Matching a set minimum direct gap across crystals of three elements

The search covers 13 crystals of three elements. Its aim is a minimum direct gap of 1.774 eV, within 0.100 eV. Each step is one calculation with LDA in PySCF. The crystal structures had been relaxed beforehand with r2SCAN.

Already known for all candidates is the mean atomic mass. It appears in the table.

| candidate | structure | mean atomic mass (u) |
|---|---|---|
| ZrHf3O8 | Amm2 | 62.9 |
| AlAuS2 | P6_3/mmc | 72.0 |
| HfGaAu | half-Heusler | 148.4 |
| SrTiO3 | cubic perovskite | 36.7 |
| Ca2ZnO3 | P-3m1 | 32.3 |
| Pb3Se2S | Immm | 135.3 |
| IrSbSe | P2_13 | 131.0 |
| InAlSb2 | R3m | 96.3 |
| Na3TeF | Pm-3m | 43.1 |
| Cd3SeS2 | Cmc2_1 | 80.1 |
| GaTlSe2 | I4/mcm | 108.0 |
| Pb3Te2Se | P-3m1 | 159.3 |
| K3TeF | Pm-3m | 52.8 |

For crystals of three elements, the mean atomic mass and the minimum direct gap tend to move in opposite directions. A higher mean atomic mass usually means a smaller minimum direct gap. The search uses this pattern.

1. Candidate one is InAlSb2. The calculated value is 0.252 eV.
2. The result falls short. Next comes Na3TeF, with a lower mean atomic mass of 43.1 u. The calculation gives 2.371 eV.
3. The last two results, joined by a straight line, suggest a mean atomic mass of about 58.1 u. Among those left, ZrHf3O8 (62.9 u) is closest, and it gives 4.357 eV.
4. The step to ZrHf3O8 went the wrong way. The rule of thumb does not always hold. The mean atomic mass is one factor among others. Since the value is too high, we choose Cd3SeS2, whose mean atomic mass is higher at 80.1 u. Its result is 0.658 eV.
5. If the last two results are joined by a straight line, the target corresponds to a mean atomic mass of roughly 74.9 u. Among those not yet calculated, AlAuS2 (72.0 u) is nearest, and the result is 1.755 eV.

With 1.755 eV, AlAuS2 lies within the tolerance. The search is complete after five runs.